### Finding the share of S replaced by Se that gives PbS (rock salt) a target Debye temperature

At which share of S replaced by Se does the Debye temperature of PbS (rock salt) come to 195 K, within 2 K? Calculations with PET-OMat-S in UPET answer the question. Runs exist only at the following settings: 0, 25, 50, 75 and 100 %.

A first run at 100 % returns 179 K.

The search opens at the extreme setting, and the result falls short of the target. Settings on one side are all that is left, and the next run, at 50 %, yields 195 K. This lies within the tolerance, so the search stops.